At which pressure does the mean nearest-neighbour distance of TaWTe2Se2 (P-6m2) reach 2.645 Å, within 0.001 Å? We answer this with rev-vdW-DF2 calculations in VASP. Keep in mind that runs are possible only at 0, 2, 4 and 6 GPa.

Our first calculation is at 0 GPa. It gives 2.673 Å.
So far the result is too high. We know that pressure usually brings the atoms closer together, and this tells us which side to move to. The next setting is 2 GPa, and it gives 2.662 Å.
Fitting a straight line through the last two results gives about 5.1 GPa. The next run is at 6 GPa, as close as we can get, and it gives 2.645 Å.
With this, we are within the tolerance of the target, and no further runs are needed.